**Crystals that contain sulfur: screening by longitudinal speed of sound**

Calculations with vdW-DF-cx in SIESTA 5.4.2 are used to identify, among 9 crystals that contain sulfur, a crystal with a longitudinal speed of sound of 4.423 km/s, within 0.040 km/s. Candidates are taken one at a time.

The candidates and their volumes per atom, taken from earlier calculations, are as follows.

<table>
<tr><th>candidate</th><th>structure</th><th>volume per atom (Å³)</th></tr>
<tr><td>CdHgSeS</td><td>P3m1</td><td>26.721</td></tr>
<tr><td>SeS</td><td>C2</td><td>22.538</td></tr>
<tr><td>GePbSeS</td><td>R3m</td><td>24.542</td></tr>
<tr><td>LuS</td><td>rock salt</td><td>18.988</td></tr>
<tr><td>MgHgS2</td><td>R3m</td><td>24.603</td></tr>
<tr><td>ZnCuAgSnS4</td><td>I-4</td><td>21.549</td></tr>
<tr><td>TiPbSO2</td><td>P4/mmm</td><td>15.241</td></tr>
<tr><td>ZnAg2SnS4</td><td>I-42m</td><td>23.045</td></tr>
<tr><td>MgZn4Se2S3</td><td>R3m</td><td>22.059</td></tr>
</table>

For crystals that contain sulfur, a larger volume per atom has in earlier results usually been accompanied by a lower longitudinal speed of sound. The next candidate was selected accordingly.

TiPbSO2 is calculated first and gives 5.671 km/s. This result is too high, so a crystal with a larger volume per atom is taken next: ZnCuAgSnS4, with 21.549 Å³. It gives 4.442 km/s. As the result lies within the tolerance, the search ended with this crystal.